Which pressure gives TiSnPbC (P3m1) the volume per atom we want

For TiSnPbC (P3m1), I look for the pressure at which the volume per atom comes to 19.936 Å³, within 0.200 Å³, using rev-vdW-DF2 in VASP 6.6.1. Keep in mind that the setup allows 0, 2, 4 and 8 GPa and nothing else.

My first run is at 8 GPa. It gives 19.478 Å³. At this point the result is too low, and pressure lowers the volume per atom. That points to 2 GPa, and the run there gives 20.801 Å³.

A straight line through the last two results points to about 5.9 GPa. I run 4 GPa, the closest setting available, and it gives 20.305 Å³. Although 19.936 Å³ falls between the results for the neighbouring settings 4 GPa and 8 GPa, neither of them comes within the tolerance, so the search ends without a match. Of the two, 4 GPa comes closest with 20.305 Å³, and interpolating linearly between them puts the target near 5.8 GPa.